This section asks which of 15 crystals that contain yttrium reaches a Debye temperature of 283.24 K, to within 20.00 K. Candidates are calculated one by one with PET-MAD-S 1.6 in UPET 0.3.1. The candidates are listed below together with their mean nearest-neighbour distance. Each value is taken from earlier calculations.

| candidate | mean nearest-neighbour distance (Å) |
|---|---|
| YAl4N5 (R-3m) | 2.0932 |
| LuYSe2F2 (R-3m) | 2.5634 |
| YZnAgP2 (P3m1) | 2.5776 |
| YGa4N5 (R-3m) | 2.1658 |
| YSb (rock salt) | 3.1009 |
| Y2Sc5N7 (R-3m) | 2.2897 |
| Y5Al2N7 (R-3m) | 2.3295 |
| YSc4InN6 (Cmmm) | 2.2150 |
| Y2AlN3 (P-3m1) | 2.2936 |
| YSc4AlIn2N8 (C2/m) | 2.2292 |
| Y2Re4SiGeC2 (Amm2) | 2.2002 |
| LuYP4C4 (P4/m) | 1.9079 |
| YHf2 (R-3m) | 3.1515 |
| YIn4N5 (R-3m) | 2.3423 |
| Y2ScGaN4 (P2/m) | 2.2637 |

For crystals that contain yttrium, earlier results link mean nearest-neighbour distance and Debye temperature. Those with a larger mean nearest-neighbour distance mostly have a lower Debye temperature. This relation guides the choice.

The search starts with YIn4N5, which gives 499.23 K.

Since the result is too high, YZnAgP2 is chosen next for its larger mean nearest-neighbour distance of 2.5776 Å. It yields 222.17 K.

Line through the last two results: mean nearest-neighbour distance ≈ 2.5257 Å. Nearest candidate left is LuYSe2F2 at 2.5634 Å. It gives 287.38 K.

The result meets the target of 283.24 K within the tolerance. This crystal is the one sought, and the search ends after three runs.